The question in this section is which of 14 crystals that contain silicon has a Young's modulus of 117.5 GPa, to within 10.0 GPa. The Young's modulus was calculated one candidate at a time with PET-OMAD-S in UPET 0.3.1.

Values of the formation energy from earlier calculations are available for all the candidates and are listed in the table.

| candidate | structure | formation energy (eV/atom) |
|---|---|---|
| LaRu2Si2 | I4/mmm | −0.86 |
| ZnSiN2 | R-3m | −0.52 |
| Si9Sn | I-4 | 0.04 |
| Si9C | Imm2 | 0.09 |
| MgZn2Si3N6 | P31m | −0.74 |
| Pd4Si3Ge | Pm | −0.59 |
| VWSi3Ge | Amm2 | −0.39 |
| TaSi5C6 | P3m1 | −0.13 |
| NbW3Si8 | P2/m | −0.48 |
| TaSi2 | P6_222 | −0.58 |
| Si4Ge7Sn5 | P3m1 | 0.10 |
| TiSi5N8 | F-43m | −1.14 |
| Zr2TiNbSi8 | Amm2 | −0.68 |
| Mg7CdSi4 | P-43m | −0.12 |

Previous results indicate that, for crystals that contain silicon, those with a higher formation energy tend to have a lower Young's modulus. I used this to select the candidates.

1. For the first candidate, ZnSiN2, the Young's modulus is 314.1 GPa.
2. As this is too high, a crystal with a higher formation energy was needed, and Si4Ge7Sn5, at 0.10 eV/atom, gives 70.9 GPa.
3. Based on a straight line through the last two results, the formation energy needed is about −0.02 eV/atom. The closest remaining candidate is Si9Sn (0.04 eV/atom), giving 112.0 GPa.

As this falls within the tolerance, this crystal is the one sought, and no further crystals were examined.